# Finding the strain along [001] under uniaxial stress that gives TiO2 (Pbcn) a chosen minimum direct gap

The question is which strain along [001] under uniaxial stress brings the minimum direct gap of TiO2 (Pbcn) to 2.920 eV, within 0.006 eV. Calculations with r2SCAN in VASP 6.6.1 answer it. The structures were relaxed beforehand with PBE. The set of possible settings is limited to -0.8, 0, +0.8 and +1.6 %.

Run one is at 0 %. It gives 3.007 eV. That is too high. The direction is not yet clear, so a second run follows at -0.8 %. It gives 3.035 eV. The last step went the wrong way. The next run is at +0.8 %, on the other side. It gives 2.978 eV. The last step helped but fell short. At +1.6 %, further along, the result is 2.923 eV. The result lies within the tolerance. No further runs are needed.